# Target formation energy in crystals of four elements

Which of 12 crystals of four elements has a formation energy of -0.318 eV/atom, within 0.070 eV/atom? The formation energy is calculated with r2SCAN in the unnamed plane-wave code, one candidate at a time.

For each candidate, the volume per atom is known from earlier calculations:

```
candidate    structure  volume per atom (Å³)
MnFe2Ni6Pt3       Pmm2                 12.35
KCa2OsO6         Fm-3m                 14.77
Sc4PdPt3Sb4      P-43m                 21.34
ZrHf2Ti2N5        C2/m                 10.95
Zr2NbAl3N6        P3m1                 10.05
NaMoSO             R3m                 13.63
Si3GeSnPb3          Cm                 29.45
NiIr2RuSi8        Pmmm                 14.55
CuAuSnBi          P3m1                 22.21
NiCu2PtSi4          Pm                 13.47
Au2HgSiSe4       I-42m                 25.50
Mg3ZnSe2S2          C2                 23.57
```

Within crystals of four elements, earlier results link a larger volume per atom to a higher formation energy in most cases. Candidates are chosen with this in mind.

For NiCu2PtSi4, the first candidate, the formation energy comes out at -0.208 eV/atom. To bring the value down, MnFe2Ni6Pt3 is chosen for its smaller volume per atom of 12.35 Å³. It yields -0.290 eV/atom. With this result the crystal in question is found, after two runs.